Screening films that contain copper for a target surface energy

To find a surface energy of 1.3 J/m² within 0.1 J/m² among 8 films that contain copper, we calculated the candidates one at a time with PET-OMAD-S+D3(BJ) in UPET.

Earlier calculations give the mean nearest-neighbour distance of each candidate, listed below.

\begin{tabular}{lrrr}
\hline
candidate & crystal structure & film & mean nearest-neighbour distance (Å) \\
\hline
CuInS2(110) & I-42d & 5.8 Å & 2.265 \\
Cu2O(111) & Pn-3m & 7.4 Å & 1.821 \\
InCuO2(10-10) & R-3m & 5.7 Å & 1.856 \\
CuCl(110) & zinc blende & 5.6 Å & 2.237 \\
TiCu4S4(001) & I-42m & 5.2 Å & 2.181 \\
GaCuTeS(11-20) & R3m & 7.9 Å & 2.301 \\
CuScO2(11-20) & R-3m & 4.8 Å & 1.857 \\
GaCuSe2(110) & I-42d & 11.9 Å & 2.348 \\
\hline
\end{tabular}

Among films that contain copper, a larger mean nearest-neighbour distance has mostly gone with a lower surface energy in earlier results, and the search uses that as a guide. The search begins with CuCl(110), at 0.2 J/m². Since that is too low, we pick Cu2O(111), whose mean nearest-neighbour distance is smaller at 1.821 Å. Its result is 1.3 J/m². This is the crystal the search was after, found after two runs.